### Matching a wanted electron affinity within films that contain aluminium

Target: an electron affinity of 4.3 eV within 0.1 eV, among 13 films that contain aluminium. Each candidate is calculated in turn with PBEsol in Quantum ESPRESSO. The band gap of each candidate is known from earlier calculations:

```
candidate          crystal structure    film  band gap (eV)
GaAl3N4(11-20)                  P3m1   7.8 Å           2.40
Al2GaP2N(11-20)                 P3m1   5.5 Å           0.63
Al2Ga3Sb4As(010)                  Cm   8.6 Å           0.67
Al2Ga3Sb5(11-20)                 R3m   8.7 Å           0.58
Al4GaP5(100)                    Imm2   5.8 Å           0.33
Al3Ga2AsP4(010)                   Cm   7.8 Å           1.17
Al2GaAsP2(010)                  Imm2   3.9 Å           1.85
Sc2Al2InN5(100)                 C2/m   8.8 Å           0.27
Al5GaN6(10-10)                  P31m  14.1 Å           2.96
AlSb(10-10)                 wurtzite   7.5 Å           1.03
La2ScAlO6(11-20)                 R-3  11.1 Å           3.78
LiAlO2(11-20)                   R-3m   4.2 Å           2.52
Al3In2AsP4(11-20)                R3m   8.0 Å           1.29
```

Among films that contain aluminium, those with a larger band gap have mostly had a smaller electron affinity in earlier results, and the choice of candidates follows this.

1. Starting with Al2GaAsP2(010) gives 3.8 eV.
2. The result is too low, so Al3Ga2AsP4(010) follows, with a smaller band gap of 1.17 eV. It yields 4.4 eV.

This crystal meets the target 4.3 eV within the tolerance and ends the search after two runs.